This section searches 13 crystals of space group P-3m1 that contain aluminium for an elastic constant C11 of 200 GPa, within 8 GPa. Each candidate is calculated in turn with MACE-MPA-0 in MACE. The following table gives the volume per atom of each candidate. The values come from earlier calculations.

```
candidate	volume per atom (Å³)
ScAlCu2O4	11.8
MgHfAl2O6	10.7
Al3NiCu2	12.7
TiAl2Ru3	14.0
Ti2NbAl3	16.5
TiAl3Ir2	15.0
TiAl3Pt2	15.6
ScAl2GaO6	10.3
YbLaAl2O6	12.9
YScAl2O6	11.3
LaAl2BiO6	13.4
ScAl3O6	10.0
Al8InPb3	22.3
```

The choice of candidates is guided by earlier results. For crystals of space group P-3m1 that contain aluminium, those with a larger volume per atom mostly have a lower elastic constant C11. The first candidate is YbLaAl2O6. Its elastic constant C11 comes out as 134 GPa. This is below the target. The next crystal is ScAl2GaO6, whose volume per atom of 10.3 Å³ is smaller. It gives 310 GPa. The last two results define a straight line. It reaches the target at a volume per atom of about 11.9 Å³. ScAlCu2O4 is nearest among those left, at 11.8 Å³, and it gives 196 GPa. The tolerance is met. The search ends after three runs.